The task is to find the pressure at which NdYO3 (P3m1) has a density of 6.798 g/cm³, within 0.020 g/cm³, using PBE calculations in VASP. Here the choice is restricted: a run can be set up at 0, 2, 4 and 8 GPa, but nowhere else.

A first calculation is made at 0 GPa. It returns 6.415 g/cm³.

The result so far is too low, and physics points the way: pressure raises the density. Moving accordingly to 2 GPa gives 6.517 g/cm³.

Going by a straight line through the last two runs, the target should be near 7.5 GPa. The nearest setting, 8 GPa, produces 6.795 g/cm³.

This lands close enough to the target of 6.798 g/cm³, and the search stops there.